Which of 14 crystals of space group Imm2 has a Debye temperature of 190.94 K, to within 6.00 K? The Debye temperature is obtained candidate by candidate from Stillinger-Weber calculations in LAMMPS. From earlier calculations, the candidates have the following values of volume per atom.

```
candidate    volume per atom (Å³)
Cd4HgTe5                   33.923
ZnHg2Te2S                  28.558
ZnCdHgTe3                  31.902
CdHg4S5                    25.071
Zn3Cd4S7                   22.609
ZnCd2Hg2Te5                32.659
Hg5TeSe4                   29.188
Cd2HgTe2S                  30.691
Zn2HgTe3                   30.055
Zn5SeS4                    20.512
Zn7SeS6                    20.300
Cd2HgSe2S                  26.824
Cd5Te4Se                   32.639
Hg7Se6S                    27.690
```

In earlier work on crystals of space group Imm2, crystals with a larger volume per atom were mostly found to have a lower Debye temperature. The search uses this tendency to select candidates.

For the first candidate, ZnCd2Hg2Te5, the calculation gives 167.59 K. The value lies below the target. The search therefore moves to Cd2HgTe2S, with a smaller volume per atom of 30.691 Å³, and obtains 192.41 K. This crystal thus meets the target of 190.94 K within the tolerance and ends the search after two runs.